Out of 15 crystals of space group Cc, we want the one with a minimum optical phonon frequency of 46.12 cm⁻¹ within 3.00 cm⁻¹. The minimum optical phonon frequency comes from MACE-MPA-0 calculations in MACE, done candidate by candidate. The table below lists the mean nearest-neighbour distance of each candidate, taken from earlier calculations.

```json
[
  {"candidate": "Hf2SiN4", "mean nearest-neighbour distance (Å)": 1.874},
  {"candidate": "Ag2PbTe3", "mean nearest-neighbour distance (Å)": 2.799},
  {"candidate": "SiGeN2O", "mean nearest-neighbour distance (Å)": 1.707},
  {"candidate": "Ca2MgTe3", "mean nearest-neighbour distance (Å)": 2.909},
  {"candidate": "ZrSiN2O", "mean nearest-neighbour distance (Å)": 1.738},
  {"candidate": "HfSiN2O", "mean nearest-neighbour distance (Å)": 1.732},
  {"candidate": "Lu4NbAlO10", "mean nearest-neighbour distance (Å)": 1.936},
  {"candidate": "KFeSeS", "mean nearest-neighbour distance (Å)": 2.464},
  {"candidate": "SiCO4", "mean nearest-neighbour distance (Å)": 1.428},
  {"candidate": "Na4GeO3", "mean nearest-neighbour distance (Å)": 2.098},
  {"candidate": "ReMoO5", "mean nearest-neighbour distance (Å)": 1.897},
  {"candidate": "TiSiN2O", "mean nearest-neighbour distance (Å)": 1.719},
  {"candidate": "ScInO3", "mean nearest-neighbour distance (Å)": 2.110},
  {"candidate": "AlInO3", "mean nearest-neighbour distance (Å)": 1.840},
  {"candidate": "Ge2CSO", "mean nearest-neighbour distance (Å)": 1.917}
]
```

Earlier results for crystals of space group Cc show that those with a larger mean nearest-neighbour distance mostly have a lower minimum optical phonon frequency. We use this to guide the choice among the candidates.

We begin with Hf2SiN4 and obtain 71.33 cm⁻¹.

Too high. The next candidate is ScInO3, with a larger mean nearest-neighbour distance of 2.110 Å, and it gives 89.25 cm⁻¹.

The value for ScInO3 moved the wrong way, which shows that the mean nearest-neighbour distance is not the whole story. We keep going. To bring the value down we choose a larger mean nearest-neighbour distance: Ag2PbTe3 has 2.799 Å and gives 17.65 cm⁻¹.

A linear estimate from the last two results points to a mean nearest-neighbour distance of about 2.525 Å. The closest remaining candidate is KFeSeS, at 2.464 Å. It gives 45.62 cm⁻¹.

This is close enough to the target of 46.12 cm⁻¹, and the search ends with this crystal after four runs.